Determination of the strain along [100] under uniaxial stress at which YSc2N3 (Immm) attains a specified mean nearest-neighbour distance

Which strain along [100] under uniaxial stress gives YSc2N3 (Immm) a mean nearest-neighbour distance of 2.2532 Å, to a tolerance of 0.0005 Å? Runs with PBEsol in VASP 6.6.1 settle the question. Only the settings -0.5, 0, +0.5 and +1 % may be used for the runs.

Starting at +0.5 %, one obtains 2.2601 Å. The value so far is too high. Since stretching a crystal usually moves its atoms apart, the next setting is 0 %, which gives 2.2570 Å. The straight line through the two most recent results meets the target at about -0.61 %. The nearest possible setting is -0.5 %, and it gives 2.2531 Å. The result meets the target within the tolerance, and the search stops here, after three runs.